This search covers 8 crystals that contain iron. The target effective electron mass is 5.19 mₑ, with a tolerance of 0.20 mₑ. One candidate at a time is calculated with PBE, using CP2K 2026.2. Before these calculations, the structures were relaxed with another method. That method was PBEsol.

The table below gives the band gap for each candidate. These values come from earlier calculations.

| candidate | band gap (eV) |
|---|---|
| MgFePbH6 (F-43m) | 0.7 |
| AlFe2BiO6 (R3) | 0.7 |
| HfFe2MoSb2 (R3m) | 0.4 |
| LaGa2FeO6 (I-42m) | 0.7 |
| LaAlFe2O6 (R3) | 0.8 |
| AlFeAs2O6 (R3m) | 0.9 |
| GaFeSb2O6 (R3) | 0.9 |
| Sc2FeBiO6 (Cm) | 1.3 |

Among crystals that contain iron, a larger band gap mostly goes with a larger effective electron mass. Earlier results show this. We use it to choose the next candidate.

First, LaGa2FeO6 is calculated. Its effective electron mass is 1.72 mₑ. The result is too low. The search moves to a larger band gap. The next candidate is Sc2FeBiO6, at 1.3 eV. It yields 5.09 mₑ. This value is close enough to 5.19 mₑ. The search is complete after two runs.